Share of Ba replaced by Sr as a route to a target volume per atom in BaO (NiAs type)

Calculations with mBEEF in VASP are used to find at which share of Ba replaced by Sr the volume per atom of BaO (NiAs type) comes to 17.8 Å³, within 0.2 Å³. Runs could be performed at 0, 33.3, 66.7, 83.3 and 100 % and at no other settings.

The search begins at 66.7 %, which gives 18.4 Å³. The value exceeds the target, and with only one run the direction is unknown. A second run at 100 % gives 17.3 Å³.

Drawing a straight line through the last two results puts the target near 85 %, so the next run is at 83.3 %, the closest setting available. It gives 17.8 Å³. Since this is within the tolerance of the target value, the search was complete after three runs.